Target: a lattice parameter a of 12.55 Å ± 0.09 Å for AlB7N8 (Cm), by adjusting the pressure. Calculations: PET-OMAD-S+D3(BJ), UPET. Only the settings 0, 1, 2 and 4 GPa are available for runs.

The first run, at 1 GPa, gives 14.02 Å. So far the result is too high. It is known that pressure usually shortens the lattice parameters, so 2 GPa is the next setting to try. It gives 13.51 Å. A straight line through the two latest runs hits the target near 3.9 GPa, so the next run is at 4 GPa. It gives 12.49 Å. This matches the target of 12.55 Å within tolerance. The search stops after three runs.